We want to find the biaxial strain in the (001) plane at which Ti4Cu3Ag (Amm2) has a density of 6.60 g/cm³, give or take 0.01 g/cm³. To do so, we run calculations with PBE in SIESTA 5.4.2. The calculations can only be carried out at a fixed set of settings, namely -1, 0, +1 and +2 %.

The search opens at 0 %, with a result of 6.72 g/cm³. With the current result too high, physics offers a clear hint: stretching a crystal usually lowers its density. Following that hint, the search moves to +2 %, which gives 6.60 g/cm³. The target of 6.60 g/cm³ has now been reached closely enough, and the search finishes after two runs.